### LaTe (rock salt): the pressure needed for a target density

The aim is the pressure at which the density of LaTe (rock salt) comes to 6.49 g/cm³, within 0.02 g/cm³. The runs use PBE in VASP. No setting other than 0, 1.5, 3 and 4.5 GPa can be run.

The search starts at 1.5 GPa, which gives 6.66 g/cm³.

The value so far is too high. Since pressure raises the density, the next run uses 0 GPa, which gives 6.49 g/cm³. This is within the tolerance, so the search ends.